There are 13 bismuth-doped crystals to choose from. We look for one with a maximum gap near the Fermi level of 0.6 eV, within 0.1 eV, calculating one candidate at a time with PBEsol in the unnamed plane-wave code. The distance to the site's neighbours of each candidate has been calculated before. The table that follows reports these results.

```
candidate     crystal structure                             defect  mean distance to neighbours (Å)
CdCu2GeS4                Pmn2_1         Bi-doped, cell of 32 atoms                           2.6170
Ga3Te2Se                      –  Bi-doped, sheet, cell of 36 atoms                           2.7601
SnSiO4                   C222_1         Bi-doped, cell of 24 atoms                           2.1143
TiZnO3                      R3c         Bi-doped, cell of 40 atoms                           2.1433
SiO2                       C2/c         Bi-doped, cell of 24 atoms                           2.1079
Zn2CdHgSe2S2                 Pm         Bi-doped, cell of 32 atoms                           2.7626
ZnGa2O4                  spinel         Bi-doped, cell of 28 atoms                           2.1996
MgZn2Te3                   Imm2         Bi-doped, cell of 30 atoms                           3.0941
La2MgGeO6                   R-3         Bi-doped, cell of 70 atoms                           2.1515
SiC                         R3m         Bi-doped, cell of 40 atoms                           2.1540
SbS2                          –  Bi-doped, sheet, cell of 30 atoms                           2.9152
Zr3Ti2Pb5O15                 Cm         Bi-doped, cell of 25 atoms                           2.3324
Zr3TiO8                   P-43m         Bi-doped, cell of 48 atoms                           2.1011
```

Among bismuth-doped crystals, a larger distance to the site's neighbours has in earlier results mostly gone together with a smaller maximum gap near the Fermi level. The search draws on this tendency.

A first calculation for Bi-doped TiZnO3 gives a maximum gap near the Fermi level of 1.5 eV.

Since the value is too high, the next candidate should have a larger distance to the site's neighbours. For Bi-doped CdCu2GeS4 (2.6170 Å), the result is 0.6 eV.

This lies within the tolerance. This crystal is the one that was sought.